For Cs2MgH2F2 (I4/mmm), I searched for the strain along [001] under uniaxial stress that sets its mean nearest-neighbour distance to 2.2844 Å, within 0.0004 Å, using PBEsol in ABINIT 10.8.3. Only the following settings could be computed: -3, -1.5, 0, +1.5 and +3 %.

At 0 %, the result is 2.2917 Å. So far the value was too high. It is well established that stretching a crystal usually moves its atoms apart, so the next setting to try was -1.5 %, and it gave 2.2902 Å.

Right direction, not far enough. The next run, at -3 %, gives 2.2845 Å. This falls within the tolerance, and I stopped there.